### Finding the share of Ge replaced by C at which Si7Ge3 (Imm2) reaches a set maximum zone-centre vibration frequency

Sought is the share of Ge replaced by C that brings the maximum zone-centre vibration frequency of Si7Ge3 (Imm2) to 776 cm⁻¹, to within 10 cm⁻¹, as calculated with PBE in the unnamed plane-wave code. Only the following settings are available: 0, 33.3, 66.7 and 100 %.

At 33.3 %, the first run gives 708 cm⁻¹. Too low so far. A second run at 100 %, needed to see the direction, gives 804 cm⁻¹. By a linear estimate from the last two runs, the target lies near 81 %. The closest setting available, 66.7 %, gives 746 cm⁻¹. As the target of 776 cm⁻¹ sits between the results of the neighbouring settings 66.7 % and 100 % and neither is within the tolerance, no setting fits. 100 % is the closer of the two, at 804 cm⁻¹. Drawing a straight line between the two results, the target would be met at about 84 %.